# Finding the right share of B replaced by Au for a chosen maximum gap near the Fermi level in BN (P-6m2)

At which share of B replaced by Au does the maximum gap near the Fermi level of BN (P-6m2) reach 1.27 eV, give or take 0.20 eV? Calculations with r2SCAN+rVV10 in the unnamed code can answer that. Runs are possible at 0, 3.12, 5.56 and 12.5 %, and at no other settings.

To begin with, a run at 5.56 % gives 1.76 eV. The value is above the target, and it is not yet clear which way the setting should change. At 12.5 % the result is 1.28 eV. With this result inside the tolerance, the search is complete after two runs.